### Reaching a target lattice parameter a in GaInTe2 (I222) through the pressure

The task is to find the pressure that gives GaInTe2 (I222) a lattice parameter a of 6.8527 Å within 0.0090 Å. Each run is an r2SCAN calculation in VASP 6.6.1. Calculations can only be done at 0, 1, 2, 3 and 4 GPa.

Starting at 0 GPa, the result is 6.9905 Å. So far the value is too high. The next setting follows from the fact that pressure usually shortens the lattice parameters, which points to 1 GPa. Its result is 6.9390 Å.

Linearly, the last two runs point to about 2.7 GPa. The nearest setting is 3 GPa, and the calculation there gives 6.8517 Å. That is within the tolerance, so the search stops here.